Tuning the maximum gap near the Fermi level of As2Se3 (sheet) by share of As replaced by Si

We ask at which share of As replaced by Si the maximum gap near the Fermi level of As2Se3 (sheet) reaches 0.470 eV, within 0.010 eV, and answer with PBEsol+D3(BJ) calculations in GPAW 26.7.0. A relaxation with r2SCAN precedes these calculations and fixes the structures. Runs are available at 0, 6.25, 12.5 and 25 % and at no other setting.

The search begins at 12.5 %, which gives 0.446 eV.

The value lies below the target. With only one run, the direction is unclear, so a second run at 25 % follows and gives 0.326 eV.

The wrong direction, then. A run on the other side, at 0 %, returns 0.568 eV.

Since the results at 0 % and 12.5 % bracket the target, the next run uses 6.25 %, which lies between them, and yields 0.471 eV.

The result lies within the tolerance, which ends the search after four runs.

Exactly 0.470 eV would follow, by interpolation between the runs, at about 6.50 %.